## Reaching a set minimum direct gap in Zn3TeSeS (Cm) by changing the strain along [010] under uniaxial stress

The question is at which strain along [010] under uniaxial stress the minimum direct gap of Zn3TeSeS (Cm) reaches 1.853 eV, within 0.008 eV. We answer it with HSE06@PBE calculations in GPAW. Structure relaxation was done first, with PBE, and the values here build on those structures. The available runs are at -2.4, -1.6, -0.8 and 0 % only.

Run one, at −2.4 %: 1.737 eV. The first run used a setting at the end of the range. Its result was too low. Only settings on one side remain. The next run uses −1.6 %. It gives 1.787 eV.

A linear estimate through the last two runs points to about −0.54 %. We run the nearest setting, −0.8 %, and obtain 1.831 eV. We moved toward the target but not far enough. The next run, at 0 %, gives 1.870 eV. The target 1.853 eV falls between the results for −0.8 % and 0 %, which sit next to each other in the list of settings. Both miss the tolerance. The best we can do is 0 %, with 1.870 eV. Interpolating linearly, the target would be hit at about −0.35 %.